### Which of the crystals that contain aluminium has the wanted Young's modulus

The aim is to identify, among 14 crystals that contain aluminium, a crystal with a Young's modulus of 34 GPa within 8 GPa, calculating the Young's modulus of one candidate after another with MACE-MPA-0 in MACE.

The table below lists the formation energy for each candidate, taken from earlier calculations.

| candidate | structure | formation energy (eV/atom) |
|---|---|---|
| AlIn2Sb2N | P3m1 | 0.03 |
| MgZnAl3InO8 | Cm | -2.58 |
| AlGa3InBP6 | P1 | -0.30 |
| AlGaCu2O4 | P-3m1 | -1.83 |
| Al2In2SbAs2P | Pm | -0.29 |
| ScAl3Cd2O8 | R-3m | -2.65 |
| AlIr | CsCl type | -0.96 |
| Ti2MnAl2FePt2 | P-4m2 | -0.70 |
| Al7Co | Pmmm | -0.10 |
| Sc3Al3Ga2N8 | Pm | -1.25 |
| TiAlRu2 | Heusler | -0.78 |
| TiAlCu2 | P4mm | -0.21 |
| AlGa3SbAs2P | Cm | -0.33 |
| AlGaS3 | R-3 | -0.74 |

Earlier results for crystals that contain aluminium point to a tendency for the Young's modulus to be lower when the formation energy is higher, and the search makes use of this. The crystal AlIr comes first, and its Young's modulus turns out to be 289 GPa. That is too high, so a crystal with a higher formation energy is chosen next: AlIn2Sb2N, whose formation energy is 0.03 eV/atom. It gives 38 GPa. The value is close enough to the target of 34 GPa, so the search ends with this crystal.